### Sc5In2N7 (C2/m): the biaxial strain in the (010) plane for a given in-plane stress

The task is to find the biaxial strain in the (010) plane at which Sc5In2N7 (C2/m) has an in-plane stress of -2.53 GPa, within 0.60 GPa. The calculations use SevenNet-0 in SevenNet. Results can be obtained at -1.6, -0.8, +0.8 and +1.6 % only.

At +1.6 %, the first calculation gives 5.41 GPa. So far the value is too high. It is known that more stretching needs more tensile stress. This points to -0.8 % as the next setting. The result is -2.80 GPa. This matches the target of -2.53 GPa within the tolerance. The search stops here. Interpolated between the runs, the setting for exactly -2.53 GPa is about -0.721 %.